Picking one of the crystals that contain germanium by its minimum direct gap

Using r2SCAN in VASP 6.6.1, I went through 14 crystals that contain germanium one at a time to find one with a minimum direct gap of 1.39 eV, allowing 0.10 eV.

The mean nearest-neighbour distance of each candidate was already known from earlier calculations:

```
candidate    structure  mean nearest-neighbour distance (Å)
Si4Ge5Sn            Cm                                 2.42
Tl3GeF7         P4/mbm                                 2.18
CdCu2GeSe4         I-4                                 2.44
W2SiGeO8          Imm2                                 1.84
ZrHfGe2O6         Pmm2                                 2.04
Ge3SnO7             C2                                 1.81
ZrSiGeO6            P2                                 1.69
MgGeSnS3          P3m1                                 2.70
Zn2SiGeAs4          Pc                                 2.39
HfGeSn2N4           Cm                                 1.98
ZrSiGe2O6       P4/mmm                                 2.00
Ti4NiPt3Ge4        R3m                                 2.51
WGeO4             Pnna                                 1.87
SiGe6O8          F-43m                                 1.82
```

Among crystals that contain germanium, earlier results showed mean nearest-neighbour distance and minimum direct gap mostly moving in opposite directions: a larger mean nearest-neighbour distance usually meant a smaller minimum direct gap. This guided the choice. I started with Tl3GeF7, which gave 3.94 eV. Too high, so I moved to a larger mean nearest-neighbour distance and tried MgGeSnS3, whose mean nearest-neighbour distance is 2.70 Å. The result was 0.62 eV. From a linear estimate based on the last two results, the target corresponded to a mean nearest-neighbour distance of roughly 2.58 Å. The closest remaining candidate was Ti4NiPt3Ge4, at 2.51 Å, which gave 1.34 eV. With this crystal inside the tolerance, the search was complete after three runs.